Searching crystals that contain cadmium for a target volume per atom

Goal: find which of 12 crystals that contain cadmium comes to a volume per atom of 23.2 Å³, within 0.7 Å³. I ran PBEsol in Quantum ESPRESSO 7.5, one candidate after another.

Known mean atomic mass of the candidates:

| candidate | mean atomic mass (u) |
|---|---|
| CdHgSeS (Ima2) | 106.0 |
| CdS (wurtzite) | 72.2 |
| BeCd3O4 (I-42m) | 51.3 |
| Cd2Co3O5 (I-4m2) | 48.2 |
| MgCd2S3 (Immm) | 57.6 |
| Cd4Hg2Te4SeS (C2) | 122.7 |
| CdP2O6 (P-31m) | 30.0 |
| Cd4HgO5 (I4/m) | 73.0 |
| Cs2CdS2O6 (R-3m) | 48.9 |
| CdCuAgSiTe4 (I-4) | 102.8 |
| Cd2AsBr (R3m) | 94.9 |
| MgCd2Se3 (Imm2) | 81.0 |

The choice follows a trend seen earlier among crystals that contain cadmium, where a higher mean atomic mass mostly goes with a larger volume per atom.

For Cs2CdS2O6, the first one I calculated, the volume per atom is 17.4 Å³.

Below the target, so I went to a higher mean atomic mass. CdS (72.2 u) gives 24.8 Å³.

Since the result is above the target, I picked MgCd2S3, with a lower mean atomic mass of 57.6 u. Its result is 18.9 Å³.

After three runs, the search ends without a match. Going by the results so far and the rule I used to pick candidates, the crystal I am after should have a mean atomic mass between 57.6 u and 72.2 u, but none of the untried candidates falls in that range. The closest I got was CdS, at 24.8 Å³.